The question is at which share of Cl replaced by I the maximum zone-centre vibration frequency of CsCl (CsCl type) reaches 67.68 cm⁻¹, within 2.00 cm⁻¹. I answered it with PBEsol calculations in Quantum ESPRESSO. The choice is limited to 0, 25, 50, 75 and 100 %, so any answer has to be one of those.

I started at 0 %, which gives 115.13 cm⁻¹. Too high on the first try, and that try was already at one end of the range. So the remaining candidates all lie on one side, and the next run uses 25 %, giving 101.41 cm⁻¹.

A linear estimate from the last two runs says about 86 %. So the next run is at 75 %, the nearest available, giving 78.26 cm⁻¹. A straight line through the last two runs reaches the target at about 98 %. The nearest available setting is 100 %, which gives 66.84 cm⁻¹. The result is within the tolerance around the target, which ends the search after four runs.